The task is to find the biaxial strain in the (0001) plane for which the strain normal to the plane of Al3In5N8 (P3m1) equals -0.50 %, allowing 0.09 %. Runs are done with PET-OMat-S in UPET 0.3.1. Calculations are limited to the settings -1.6, -0.8, +0.8 and +1.6 %.

Run 1, at -1.6 %, gives 0.88 %.

The result is too high, and a crystal that is stretched in a plane usually gets thinner across it. Moved to -0.8 % accordingly, which gives 0.44 %.

From a linear estimate the target lies at about +0.91 %. The run at +0.8 %, as near as is available, gives -0.47 %.

That meets the target of -0.50 % within tolerance. No further runs needed.